Among 10 crystals that contain silicon, I looked for one with an effective hole mass of 1.273 mₑ within 0.070 mₑ, calculating the effective hole mass with r2SCAN in GPAW 26.7.0 for one candidate at a time. The minimum direct gap of every candidate is known from earlier calculations and is given in the following table.

| candidate | minimum direct gap (eV) |
|---|---|
| Mg2TiSiO6 (R3) | 3.971 |
| Zn2SiGeSb4 (Pc) | 0.460 |
| Si2GeSnO8 (Pm) | 3.157 |
| NaLiSiH6 (F-43m) | 2.515 |
| Zr2SiGeO8 (I-4) | 4.835 |
| Si3GeO8 (C2/m) | 4.827 |
| ZrSi3C4 (P3m1) | 1.437 |
| SiGe2 (I-4m2) | 0.735 |
| KAlSiO4 (P6_3) | 5.336 |
| SiGeO4 (I4_1md) | 3.902 |

Earlier results for crystals that contain silicon show that those with a larger minimum direct gap mostly have a larger effective hole mass. I used this trend to guide the choice of candidates. The first candidate was Zr2SiGeO8, for which I obtained an effective hole mass of 1.556 mₑ. The result lies above the target, which calls for a smaller minimum direct gap. I took SiGeO4, at 3.902 eV, and its calculation gave 1.284 mₑ. This matches the target of 1.273 mₑ within the tolerance, so the search ended here after two runs.